Which strain along [100] under uniaxial stress gives Ru2SiGe (P2_1) a density of 8.87 g/cm³, to within 0.01 g/cm³? Calculations with MACE-MPA-0 in MACE 0.3.16 are used to find out. Consider only 0, +1.5, +3 and +4.5 %, since runs at any other setting are not possible here.

We begin at +3 % and obtain 8.92 g/cm³.
With the value too high, the next setting is chosen on the side indicated by the fact that stretching a crystal usually lowers its density. This is +4.5 %, and the result is 8.87 g/cm³.
The value is accepted. In total, two runs were made.